The aim was to find, among 14 crystals of space group I4/mcm, one whose volume per atom is 13.10 Å³ to within 0.30 Å³, calculating candidates one after another with PBE in VASP. The mean atomic mass, already known for every candidate, is listed below.

\begin{tabular}{lr}
\hline
candidate & mean atomic mass (u) \\
\hline
ScInO3 & 41.55 \\
LuBiO3 & 86.39 \\
TbMn9Si4 & 54.69 \\
PrFe9Si4 & 53.99 \\
PrFe4Cu5Ge4 & 69.47 \\
NdGa4Co9 & 68.11 \\
RbIn2Ni4 & 78.55 \\
KHF2 & 19.53 \\
LaAlO3 & 42.78 \\
MnGa4Cd & 74.37 \\
Hf5MnSb2 & 148.86 \\
Li5VP2O9 & 17.15 \\
Ta2Co & 140.28 \\
LaTiO3 & 46.95 \\
\hline
\end{tabular}

The choice is guided by earlier results for crystals of space group I4/mcm, in which a higher mean atomic mass mostly came with a larger volume per atom.

A first calculation for LuBiO3 yields a volume per atom of 16.13 Å³.

The result exceeds the target, so the next choice was LaTiO3, with its lower mean atomic mass of 46.95 u. It gives 12.39 Å³.

A linear estimate from the last two results points to a mean atomic mass of about 54.44 u. Among those left, TbMn9Si4 (54.69 u) is closest, with a result of 12.70 Å³.

As this falls short of the target, we moved to NdGa4Co9, a crystal with a higher mean atomic mass (68.11 u), which gives 13.33 Å³.

The target, 13.10 Å³, is thus matched within the tolerance, and the search ends with this crystal after four runs.